### Adjusting pressure to reach a target band gap in LuYGa2O6 (I-42m)

The aim is to find the pressure that brings the band gap of LuYGa2O6 (I-42m) to 3.688 eV, within a tolerance of 0.004 eV. The calculations are carried out with PBE in VASP 6.6.1. Only the settings 0, 2.5, 5, 7.5 and 10 GPa were available for the calculations.

The series began at 0 GPa, with a result of 3.728 eV. Because the first run was made at the extreme setting and its result was too high, the search can proceed in one direction only. The run at 5 GPa followed and gave 3.690 eV. The target is thus met within the tolerance, and the search concludes.